We want to find the biaxial strain in the (100) plane at which Si3Sn2 (Imm2) has a strain normal to the plane of 0.66 %, allowing a tolerance of 0.06 %. The calculations use LDA in SIESTA 5.4.2. The calculations are restricted to the following settings: -1, -0.5, +0.5 and +1 %.

Starting at +1 %, we obtain -0.63 %.

With the value too low, the choice of the next setting follows from the fact that a crystal that is stretched in a plane usually gets thinner across it. Accordingly, -0.5 % is tried next, and it yields 0.31 %.

From a straight line through the latest two values, the target falls at roughly -1.06 %. Running the nearest setting, -1 %, gives 0.64 %.

This is within the tolerance, and the search ends with three runs in total.